# Finding the share of Ba replaced by Sr that gives RbKBa6 (P-6m2) a chosen volume per atom

We want the share of Ba replaced by Sr at which RbKBa6 (P-6m2) has a volume per atom of 66.437 Å³. A deviation of up to 0.400 Å³ is acceptable. The calculations use r2SCAN in the unnamed plane-wave code. Runs are available only at 0, 16.7, 50, 83.3 and 100 %.

The first run, at 0 %, gives 70.911 Å³.
The first run used an extreme setting. Its value is too high. Only settings on one side remain. The next run uses 50 %. It gives 66.285 Å³.
This meets the target within the tolerance. The search took two runs.